Matching a target ionisation energy within films with (11-20) faces that contain sulfur

This search covers 14 films with (11-20) faces that contain sulfur. The target ionisation energy is 5.24 eV, within 0.06 eV. Candidates are calculated one after the other with PBE in SIESTA. These calculations start from structures relaxed with another method, PBEsol. Table: band gap for each candidate, from earlier calculations.

```
candidate	crystal structure	film	band gap (eV)
GaInS3(11-20)	R3c	6.4 Å	1.15
Cd4As2S(11-20)	P3m1	11.1 Å	0.61
MgZn2CdS4(11-20)	P3m1	9.8 Å	2.71
NaS(11-20)	P6_3/mmc	8.9 Å	1.46
LuCuS2(11-20)	P3m1	3.8 Å	2.18
Mg2Zn2CdS5(11-20)	R3m	7.9 Å	2.78
Pb5SeS4(11-20)	R-3m	4.2 Å	1.74
Be3HgSe2S2(11-20)	R3m	9.1 Å	1.44
MgCd3Te2S2(11-20)	R3m	10.8 Å	1.51
CrAgS2(11-20)	R3m	6.9 Å	0.15
Pb2SeS(11-20)	R-3m	8.5 Å	1.19
Zn2TeS(11-20)	R3m	4.0 Å	3.14
Zn3Hg2SeS4(11-20)	R3m	5.9 Å	2.21
Zn3CdHgS5(11-20)	R3m	5.9 Å	2.32
```

The choice uses a trend seen before in films with (11-20) faces that contain sulfur. Crystals of this kind with a larger band gap mostly have a higher ionisation energy. Run 1 is for MgCd3Te2S2(11-20). It gives 5.38 eV. This is too high. The next choice is Be3HgSe2S2(11-20), whose band gap is smaller, at 1.44 eV. It gives 5.22 eV. This crystal is the one sought. The search ends.